## Which strain along [11-20] under uniaxial stress gives the wanted volume per atom for SnPb2Te2Se (P-3m1)

The volume per atom of SnPb2Te2Se (P-3m1) should come to 31.200 Å³, within 0.020 Å³. The question is which strain along [11-20] under uniaxial stress achieves this. Runs with PBEsol in VASP 6.6.1 are used to find out. The search is limited to -1.2, 0, +1.2 and +2.4 %. Runs cannot be made at any other setting.

The first run is at 0 %. It gives 30.935 Å³. The value so far is too low. It is known that stretching a crystal usually gives it more volume. The next setting is therefore +1.2 %. It gives 31.070 Å³. A linear estimate from the last two runs points to about +2.4 %. The closest setting that can be used is +2.4 %. The result there is 31.201 Å³. This lies within the tolerance. The search took three runs.